**Adjusting biaxial strain in the (0001) plane to reach a target band gap in Al3Ga5Se8 (P3m1)**

Target for this search: a band gap of 0.56 eV for Al3Ga5Se8 (P3m1), within 0.02 eV, set by choosing the biaxial strain in the (0001) plane. The runs are done with PBE+D3(BJ) in VASP. Runs are possible only at the following settings: 0, +1, +2 and +3 %.

At +2 %, the first result is 0.76 eV. Next comes 0 %, because the value is too high and one run alone does not tell which way to go. This gives 1.00 eV. The linear estimate through the last two points is about +3.7 %. At +3 %, the nearest setting available, the result is 0.55 eV. The search is complete after three runs, since the value meets the tolerance.